Task: find the strain along [0001] under uniaxial stress at which Ga3AlAs4 (P3m1) has a minimum direct gap of 0.804 eV ± 0.010 eV, using r2SCAN in VASP. The available settings are 0, +1.2, +2.4 and +3.6 %, and no others.

We start at 0 % and obtain 1.081 eV. Since the first run, at an extreme setting, came out too high, the search can only move in one direction. +1.2 % is next and yields 1.030 eV. The step was in the right direction but fell short. Continuing to +2.4 % gives 0.931 eV. The linear estimate from the last two runs is about +3.9 %, so the next run is at +3.6 %, the closest available setting: 0.811 eV. That meets the target 0.804 eV within the tolerance. Search complete after four runs.

For reference, the following table collects the runs described above in the order in which they were made.

```
strain (%),minimum direct gap (eV)
0,1.081
1.2,1.030
2.4,0.931
3.6,0.811
```